**On the biaxial strain in the (010) plane required for a prescribed strain normal to the plane of TiNbV2Si4 (Pmmm)**

At which biaxial strain in the (010) plane does the strain normal to the plane of TiNbV2Si4 (Pmmm) attain 1.2 %, within a tolerance of 0.2 %? This question is addressed by PBEsol calculations in VASP 6.6.1. Runs could be performed exclusively at -2, -1, +1 and +2 %, and no intermediate settings were considered.

An initial calculation at +1 % yields −1.2 %. The current value is too low. As a crystal that is stretched in a plane usually gets thinner across it, the appropriate next setting is −2 %, for which the calculation returned 2.3 %.

From a linear estimate through the last two points, the target is expected near −1.1 %. We therefore run at −1 %, the closest available setting, and obtain 1.2 %. The value thus meets the target of 1.2 % within the stated tolerance, and the search ends here after three runs.